## Maximum zone-centre phonon frequency without LO shift among crystals of space group P2/m

Among 13 crystals of space group P2/m, a crystal with a maximum zone-centre phonon frequency without LO shift within 20.0 cm⁻¹ of 256.7 cm⁻¹ is sought. Each candidate is calculated in turn with PET-OMat-S, using UPET.

The following table gives each candidate with its volume per atom, taken from earlier calculations.

<table>
<tr><th>candidate</th><th>volume per atom (Å³)</th></tr>
<tr><td>LiNiSe2S2</td><td>18.2</td></tr>
<tr><td>NiAgSe2S2</td><td>19.3</td></tr>
<tr><td>Sr3Mg3N4</td><td>18.7</td></tr>
<tr><td>Ti2CoRuSi8</td><td>15.2</td></tr>
<tr><td>TiTaAl4</td><td>16.0</td></tr>
<tr><td>HfTi2CrN4</td><td>10.0</td></tr>
<tr><td>CrCoSb4</td><td>21.4</td></tr>
<tr><td>AlCo3Ni4</td><td>11.1</td></tr>
<tr><td>HfTiNbRuN4</td><td>10.6</td></tr>
<tr><td>BaCaMg4Bi4</td><td>33.1</td></tr>
<tr><td>Ti3Al6Ni2W</td><td>14.7</td></tr>
<tr><td>Y3Sc2GaN6</td><td>13.1</td></tr>
<tr><td>NiSbTe4</td><td>27.4</td></tr>
</table>

The choice is guided by earlier results for crystals of space group P2/m, in which a larger volume per atom mostly coincides with a lower maximum zone-centre phonon frequency without LO shift.

Starting with AlCo3Ni4, the result is 350.1 cm⁻¹. The result exceeds the target. The next candidate therefore has a larger volume per atom: Ti2CoRuSi8 (15.2 Å³), which gives 417.4 cm⁻¹. Ti2CoRuSi8 does not follow the expected trend: its result moved away from the target. Other factors besides the volume per atom matter, and further candidates are calculated. Being above the target, this calls for a larger volume per atom. CrCoSb4, at 21.4 Å³, gives 269.7 cm⁻¹. With a result inside the tolerance, this is the crystal sought, found after three runs.